The goal is to find, among 12 crystals of space group F-43m, a crystal whose band gap is 1.9 eV to within 0.1 eV. The band gap was computed with PBEsol in Quantum ESPRESSO 7.5, candidate by candidate. Here is the mean nearest-neighbour distance for each candidate, taken from earlier calculations:

<table>
<tr><th>candidate</th><th>mean nearest-neighbour distance (Å)</th></tr>
<tr><td>MgZnGa4O8</td><td>1.9775</td></tr>
<tr><td>SiGeO4</td><td>1.6283</td></tr>
<tr><td>Au8S</td><td>2.5875</td></tr>
<tr><td>AlCu2Mo</td><td>2.5781</td></tr>
<tr><td>VAl4HgSe8</td><td>2.5265</td></tr>
<tr><td>TiZnGaIr</td><td>2.6386</td></tr>
<tr><td>CaZrSnPbO6</td><td>2.2053</td></tr>
<tr><td>MgCdAuSn</td><td>2.9905</td></tr>
<tr><td>Ag4WMoO8</td><td>1.9728</td></tr>
<tr><td>Y4MgZnSe8</td><td>2.6128</td></tr>
<tr><td>MgHfTiPbO6</td><td>2.1152</td></tr>
<tr><td>Si4GePbN8</td><td>1.9034</td></tr>
</table>

What helps here is that, in earlier results for crystals of space group F-43m, a larger mean nearest-neighbour distance has mostly come with a smaller band gap. So the mean nearest-neighbour distance can guide which one to check.

Starting with VAl4HgSe8, the calculated band gap is 0.0 eV. Too low means going to a smaller mean nearest-neighbour distance. For MgZnGa4O8 (mean nearest-neighbour distance 1.9775 Å) the result is 2.8 eV. Drawing a straight line through the previous two points, the target should be near a mean nearest-neighbour distance of 2.1540 Å. The nearest remaining candidate is MgHfTiPbO6, at 2.1152 Å, which gives 1.8 eV. This crystal fits 1.9 eV, which means the search is over after three runs.